# Ir (fcc): work function controlled by thickness of a film with (001) faces

Question: at which thickness of a film with (001) faces does the work function of Ir (fcc) reach 5.626 eV, within 0.005 eV? Calculations with r2SCAN in the unnamed plane-wave code answer it. Runs are possible only at the following settings: 3.8, 7.7, 11.5 and 15.3 Å.

The search starts at 3.8 Å, which gives 5.823 eV. Since the first run sat at one end of the range and came out too high, only the settings on the opposite side are left. 11.5 Å is next and gives 5.635 eV. The last step went the right way but not far enough. The next run, at 15.3 Å, gives 5.623 eV. That is within the tolerance. The search stops here, after three runs.